The aim is a birefringence of 0.0069 (tolerance 0.0010) for MgS (rock salt), to be reached by varying the biaxial strain in the (001) plane. Calculations use PBEsol in Quantum ESPRESSO. Only the settings -1.5, -0.75, 0, +0.75 and +1.5 % are admissible for the calculations.

Starting from 0 %, the calculation gives 0.0000. Too low, but a single point leaves the direction open, so a second run follows at -1.5 %. It yields 0.0127. From a straight line through the last two runs, the target lies near -0.81 %. Running at the nearest setting, -0.75 %, yields 0.0064. No further adjustment is required, as this result meets the tolerance.